A crystal with the target formation energy among crystals of space group C2

To find which of 11 crystals of space group C2 has a formation energy of −2.4741 eV/atom within 0.0800 eV/atom, I calculated the candidates one by one with PBEsol in VASP. The following table lists the mean atomic mass of each candidate, which was known before the search.

| candidate | mean atomic mass (u) |
|---|---|
| HfTiN2 | 63.59 |
| Fe2Cu2Te3S | 81.71 |
| ZnSiSbAs | 72.54 |
| Co4Ag | 68.72 |
| Al3AsP2O12 | 22.77 |
| Zr2Hf2TiAlN6 | 58.19 |
| Ni4WMo3S16 | 50.81 |
| Nb3AsP2 | 69.26 |
| ZnAl2Te2Se2 | 76.07 |
| AlGa3In2As6 | 76.28 |
| Al2Cu2TeS3 | 50.60 |

Among crystals of space group C2, a higher mean atomic mass has mostly gone with a higher formation energy in earlier results, and I chose candidates accordingly. The first candidate is Nb3AsP2, whose formation energy comes out as −0.9795 eV/atom. Because this is too high, I picked Ni4WMo3S16 next, with a lower mean atomic mass (50.81 u). The calculation yields −0.4472 eV/atom. The result for Ni4WMo3S16 moved away from the target, contrary to the rule of thumb, so the mean atomic mass is clearly not the only factor. I continued the search from here. Since the result exceeds the target, the next candidate has a lower mean atomic mass. I took Al3AsP2O12 (22.77 u) and obtained −2.4937 eV/atom. The search therefore ends here, with this crystal as the one sought.